We searched 10 crystals of space group P-4m2 for a density of states near the Fermi level of 0.360 states/eV per atom within 0.020 states/eV per atom, calculating one candidate at a time with SCAN in VASP 6.6.1. The volume per atom of each candidate is known from earlier calculations and listed below.

```
candidate  volume per atom (Å³)
InAuP2                    22.08
Zr2AlSb3                  22.37
Zr2GaSb3                  22.21
PbC3                      12.05
Zr2PdSb3                  22.13
WGeC2                     12.85
VWC2                      12.02
GeSnPb2                   34.86
WSiC2                     11.70
TiWC2                     12.83
```

Earlier results for crystals of space group P-4m2 show that those with a larger volume per atom mostly have a lower density of states near the Fermi level, which guides the choice.

The first candidate is WSiC2, with a density of states near the Fermi level of 0.663 states/eV per atom. Since the value is too high, we pick Zr2AlSb3 with its larger volume per atom (22.37 Å³) and obtain 0.346 states/eV per atom. That is within tolerance. This crystal is the one looked for, and the search ends.